Among 14 crystals that contain selenium, we look for a transverse speed of sound of 1.74 km/s. Anything within 0.08 km/s will do. The transverse speed of sound comes from PBEsol calculations in the unnamed code, done for one candidate after another.

From earlier calculations, we have the following values of volume per atom.

```
candidate	structure	volume per atom (Å³)
Al2Se3	Immm	21.0
Mg2AlAgSe4	I-42m	25.1
Ca6SeS5	P-62m	23.2
Al3CuAs2Se2	P-4m2	22.1
InCd2AgSe4	I-42m	27.7
Cd3Te2Se	P3m1	32.1
In2CuAsSe2	I-4m2	25.4
Sc2Se3	C2/m	23.4
MgZn3Se4	P3m1	23.3
Sn3TeSe2	C2/c	27.8
Mg4CdSe2S3	R3m	24.4
Cd5Te4Se	R3m	32.9
Ti2FeSe2S2	C2/m	15.6
Mg2Cd2Se3S	Cm	26.2
```

Here a rule from crystals that contain selenium helps. As the volume per atom goes up, the transverse speed of sound mostly goes down in these crystals. We choose accordingly.

We start with Ti2FeSe2S2. The result is 3.80 km/s. Since the value exceeds the target, the next candidate should have a larger volume per atom. This is Sn3TeSe2, at 27.8 Å³, which yields 2.17 km/s. From a straight line through the last two results, we expect the target near a volume per atom of 31.0 Å³. Among those left, Cd3Te2Se is nearest, with 32.1 Å³. There we get 1.57 km/s. The search is over, and it found no match. Keep in mind what the rule told us. The wanted volume per atom lies between 27.8 Å³ and 32.1 Å³. Every untried candidate falls outside this range. For reference, Cd3Te2Se gave the closest result, 1.57 km/s.